Target in-plane stress of Pt4Si3Ge (Pm): search over biaxial strain in the (001) plane

Sought: the biaxial strain in the (001) plane that gives Pt4Si3Ge (Pm) an in-plane stress of 5.5 GPa, within 0.7 GPa. All runs were made with PBE in VASP 6.6.1. No settings other than -3, -1.5, +1.5 and +3 % were considered in the calculations.

The search is started at +1.5 %, where 3.3 GPa is obtained. The next run used +3 %, which gave 6.0 GPa. This setting was chosen on the side indicated by physics, since more stretching needs more tensile stress and the preceding value was too low. The target 5.5 GPa is thereby reached within the tolerance, and no further runs were made. From an interpolation between the runs, exactly 5.5 GPa is expected at about +2.72 %.